We are looking for a crystal with a minimum direct gap of 1.967 eV, give or take 0.200 eV, among 11 crystals that contain germanium. Each candidate is calculated in turn with PBE0@PBE, using GPAW. The crystal structures had been relaxed beforehand with PBEsol.

Known values of mean atomic mass for all candidates:

| candidate | mean atomic mass (u) |
|---|---|
| CdGePbS4 (I-4) | 74 |
| Si2Ge3Sn (Imm2) | 65 |
| GeSn3O8 (P2/m) | 46 |
| Ge2SiN4 (Imma) | 33 |
| SrGaGeH (P3m1) | 58 |
| Si2GeC (I-42d) | 35 |
| Y2SiGeO7 (Cm) | 36 |
| ZrSi2GeO8 (P3m1) | 29 |
| Ge3Sn3N8 (R-3m) | 49 |
| SiGe3O8 (R-3) | 31 |
| ZrGeO4 (Cmmm) | 38 |

Among crystals that contain germanium, a higher mean atomic mass has mostly gone with a smaller minimum direct gap in earlier results. The search uses this as a guide.

1. The first candidate is Y2SiGeO7, and its minimum direct gap comes out as 7.128 eV.
2. As the result is above the target, the next candidate should have a higher mean atomic mass. Si2Ge3Sn, at 65 u, comes out at 1.844 eV.

This crystal is the one sought, and the search ends.